### Finding the share of N replaced by C that gives ZrN (rock salt) the wanted volume per atom

I want to find the share of N replaced by C at which ZrN (rock salt) has a volume per atom of 12.04 Å³, to within 0.04 Å³. The runs use AM05 in SIESTA. For reference, the settings that can be run are 0, 25, 50, 75 and 100 %. Values in between cannot be computed directly.

Starting at 100 %, the calculation gives 12.72 Å³. The value from the first run, taken at an end of the range, was too high. The settings left to try all lie on the same side of it. Of these, 75 % is next, with a result of 12.51 Å³. From the last two runs, a linear estimate gives 19 %. The closest setting available is 25 %, and it gives 12.06 Å³. With this result inside the tolerance, the search is complete after three runs.

The runs described so far are listed below in the order in which they were done.

<table>
<tr><th>share replaced (%)</th><th>volume per atom (Å³)</th></tr>
<tr><td>100</td><td>12.72</td></tr>
<tr><td>75</td><td>12.51</td></tr>
<tr><td>25</td><td>12.06</td></tr>
</table>